The biaxial strain in the (001) plane at which AlAs (zinc blende) reaches a target mean nearest-neighbour distance

The task is to set the biaxial strain in the (001) plane so that the mean nearest-neighbour distance of AlAs (zinc blende) is 2.4763 Å, give or take 0.0010 Å. We use PBE calculations in Quantum ESPRESSO. Only the following settings are possible for the runs: -1.5, -0.75, 0, +0.75 and +1.5 %.

We begin with a run at −1.5 %. It gives 2.4697 Å. The result was too low, so the setting had to change. From physics, stretching a crystal usually moves its atoms apart. This points to −0.75 %, which gave 2.4762 Å. So the target of 2.4763 Å is met within the tolerance. It took two runs.